We sought, among 11 crystals of space group P2_13, a crystal with a mean nearest-neighbour distance of 2.5034 Å to within 0.0200 Å. Candidates were calculated one after another with PBE using VASP 6.6.1. The candidates and their previously known mean atomic mass are as follows.

```
candidate	mean atomic mass (u)
BaPtAs	135.78
PdGe	89.53
MnGe	63.78
PtGe	133.86
ZrSO	46.43
MnSi	41.51
Ga2AsP	61.34
NiSbS	70.84
HgPd	153.50
AlCo	42.96
PtBiTe	177.22
```

Among crystals of space group P2_13, a higher mean atomic mass has mostly been found together with a larger mean nearest-neighbour distance in earlier results, and the selection of candidates was guided accordingly.

The search started with MnGe, whose mean nearest-neighbour distance comes out as 2.4207 Å. To raise the result, we selected a crystal with a higher mean atomic mass: PdGe, at 89.53 u. Its calculation yields 2.6635 Å. Linear estimation from the two most recent results points to a mean atomic mass of about 72.55 u. Among the remaining crystals, NiSbS, with 70.84 u, is closest and gave 2.4415 Å. The search concluded without a match. On the basis of the results obtained and the rule that guided the selection, the desired crystal should have a mean atomic mass between 70.84 u and 89.53 u, but none of the untried candidates falls within this interval. The closest result was that of NiSbS, at 2.4415 Å.